**Screening films that contain mercury for a target minimum direct gap**

The task here is to pick out, from 11 films that contain mercury, one with a minimum direct gap of 1.667 eV to within 0.060 eV. The minimum direct gap is calculated one crystal after another, using r2SCAN in VASP. From earlier calculations, the mean nearest-neighbour distance of each candidate is already known:

```
candidate          crystal structure    film  mean nearest-neighbour distance (Å)
Hg2TeSe(11-20)                   R3m   9.1 Å                                 2.66
MgBeHgS3(11-20)                 P3m1   3.9 Å                                 2.20
Cd2HgS3(11-20)                  P3m1   8.3 Å                                 2.49
Zn2HgTe3(11-20)                 P3m1   6.6 Å                                 2.64
ZnHg2Te3(010)                   Imm2  13.8 Å                                 2.70
MgHg2S3(11-20)                  P3m1   6.2 Å                                 2.45
GaHgSbTe(11-20)                  R3m   4.4 Å                                 2.64
ZnHgS2(11-20)                    R3m   4.0 Å                                 2.31
KHgSe(001)                      C2/m  21.7 Å                                 2.94
Cd2HgTe2Se(11-20)               P3m1   9.0 Å                                 2.70
MgHgTeSe(11-20)                  R3m   4.4 Å                                 2.59
```

For films that contain mercury, previous results show the minimum direct gap is mostly smaller where the mean nearest-neighbour distance is larger. We use this to pick the next candidate.

Candidate 1 is KHgSe(001), with a minimum direct gap of 1.136 eV.

Too low. Going to a smaller mean nearest-neighbour distance, I picked ZnHg2Te3(010) (2.70 Å), which gives 0.908 eV.

Against the rule of thumb, ZnHg2Te3(010) moved away from the target. Mean nearest-neighbour distance is a guide, not the whole story. Since the value falls short of the target, MgHg2S3(11-20) was taken next because of its smaller mean nearest-neighbour distance of 2.45 Å. The result is 1.768 eV.

A linear estimate from the two most recent results suggests a mean nearest-neighbour distance of approximately 2.48 Å. The nearest remaining candidate is Cd2HgS3(11-20), with 2.49 Å, which yields 1.650 eV.

So this crystal is the one, and no further candidates need checking.